This record covers a search among 10 crystals of space group Fm-3m that contain oxygen for a band gap of 0.83 eV within 0.07 eV. The band gap of each candidate was calculated individually, using revTPSS in VASP.

Previously calculated formation energies of the candidates are listed below.

```
candidate  formation energy (eV/atom)
Ba2CaMoO6                     -2.7153
NbAlPb2O6                     -2.1570
Li2NbBiO6                     -1.5712
Na2NbBiO6                     -1.6694
Na2TaNbO6                     -2.5255
Li2NbVO6                      -2.1259
Ba2ZrPbO6                     -2.5625
Ca2NbAlO6                     -2.9361
K2NbBiO6                      -1.7499
Ba2ZnTeO6                     -2.0373
```

Earlier results for crystals of space group Fm-3m that contain oxygen showed that those with a higher formation energy mostly had a smaller band gap. This trend was used to choose the next candidate.

The first candidate was Ca2NbAlO6, with a band gap of 2.87 eV.

To bring the value down, a higher formation energy was needed. K2NbBiO6, at -1.7499 eV/atom, was calculated and returned 0.48 eV.

Drawing a straight line through the last two points gave a formation energy of about -1.9236 eV/atom. Ba2ZnTeO6, with -2.0373 eV/atom, was nearest among those left and yielded 0.85 eV.

This crystal matched the requirement, and the search ended after three runs.